## Adjusting the biaxial strain in the (0001) plane to reach a set minimum direct gap in TiSiC2 (P6_3mc)

The biaxial strain in the (0001) plane at which the minimum direct gap of TiSiC2 (P6_3mc) attains 0.82 eV, within 0.03 eV, was located by means of PBEsol calculations in VASP 6.6.1. Runs are available at -3, -2, -1 and 0 % and at no other settings.

The first calculation, at -1 %, gave 0.90 eV. The result lies above the target. To establish the trend, a second point was calculated at -2 %, giving 0.76 eV. No setting met the tolerance. The target of 0.82 eV lies between the results for -2 % and -1 %, which are neighbouring settings, but neither result is close enough. The nearer of the two is -2 %, with 0.76 eV, and linear interpolation between them places the target at about -1.6 %.